Screening crystals of space group R-3m for a target volume per atom

Goal: among 10 crystals of space group R-3m, find one with a volume per atom of 10.203 Å³ within 0.400 Å³. The volume per atom is computed with PBEsol in the unnamed code for one candidate after another.

The mean atomic mass of each candidate is known in advance, as listed here.

```
candidate    mean atomic mass (u)
InAgS2                         72
NaTiO2                         26
Hf3N2                         113
Fe2Ni2Ru                       66
LaY2H6F3                       32
Al2RuB6                        24
Mg4Al3In                       37
TaCrC2                         64
Cs3K2AgSb2                    104
Zr2Hf2TiO10                    50
```

Earlier results for crystals of space group R-3m show that those with a higher mean atomic mass mostly have a larger volume per atom. I used this to guide the choice.

First run: Hf3N2, giving 13.613 Å³. Since the result is above the target, I picked a crystal with a lower mean atomic mass: Cs3K2AgSb2, at 104 u. It gives 40.052 Å³. With Cs3K2AgSb2 the result moved away from the target. So mean atomic mass alone does not settle it, and I continue. Since the result is above the target, I picked a crystal with a lower mean atomic mass: Al2RuB6, at 24 u. It gives 8.447 Å³. The straight line through the last two results meets the target near a mean atomic mass of 28 u, so I ran NaTiO2, whose mean atomic mass of 26 u is the closest left. It gives 10.339 Å³. This is the crystal I was looking for, so the search ends here.